Finding the strain along [010] under uniaxial stress that gives LaZn2Pt3 (Cmmm) a chosen volume per atom

Using PBEsol in VASP, we look for the strain along [010] under uniaxial stress that brings the volume per atom of LaZn2Pt3 (Cmmm) to 17.79 Å³, within 0.01 Å³. Keep in mind that the settings are fixed in advance. Only -0.8, 0, +0.8 and +1.6 % can be used.

We start at 0 %. This gives 17.72 Å³.

At this point the value is too low. It is known that stretching a crystal usually gives it more volume, so the search moves to +0.8 %. The result there is 17.76 Å³.

Following a straight line through the last two points, the target should lie near +1.40 %. So the next run is at +1.6 %, the closest setting, and gives 17.79 Å³.

This is within the tolerance, so the search ends after three runs.

The runs discussed above are gathered in the following table, listed in the order they were carried out.

```
strain (%)  volume per atom (Å³)
0                          17.72
0.8                        17.76
1.6                        17.79
```